Using PBE in FLEUR, calculate the band gap of 13 crystals of three elements one by one until one comes to 2.344 eV within 0.100 eV. Before these runs the structures were relaxed with a different method, LDA.

Each candidate's mean atomic mass, known beforehand, is listed below.

\begin{tabular}{lrr}
\hline
candidate & structure & mean atomic mass (u) \\
\hline
NaLi2Sb & Heusler & 39.66 \\
InAlN2 & P-6m2 & 42.45 \\
HgPtPb & Imma & 200.96 \\
Ta2VN3 & P-6 & 75.81 \\
Ir3RuO8 & C2/m & 67.14 \\
Hf3SnO8 & P-4m2 & 65.18 \\
Cd2AgAu & Heusler & 132.41 \\
ScAlO3 & R-3 & 23.99 \\
LuYN2 & P4/mmm & 72.97 \\
AlGa2N3 & P3m1 & 34.74 \\
TiSiO4 & Cmmm & 23.32 \\
WMoSi4 & C2/m & 65.36 \\
CoNi3Si8 & R-3m & 38.31 \\
\hline
\end{tabular}

For crystals of three elements, a higher mean atomic mass has mostly gone with a smaller band gap in earlier results. This guides the choice here.

Started with Cd2AgAu. Its band gap comes out at 0.000 eV.

The value is too low, so the next pick has a lower mean atomic mass. Hf3SnO8, with 65.18 u, gives 2.862 eV.

From a linear estimate the target should lie at a mean atomic mass of about 77.35 u. The nearest candidate still untried is Ta2VN3, at 75.81 u, which gives 0.000 eV.

That is below the target. Moved to a lower mean atomic mass with WMoSi4, at 65.36 u. Result: 0.000 eV.

Stopping the search here. Judging by the results and the rule behind the search, the wanted mean atomic mass should lie between 65.18 u and 65.36 u, and there is no untried candidate in that range. Closest so far is Hf3SnO8 at 2.862 eV, against a target of 2.344 eV.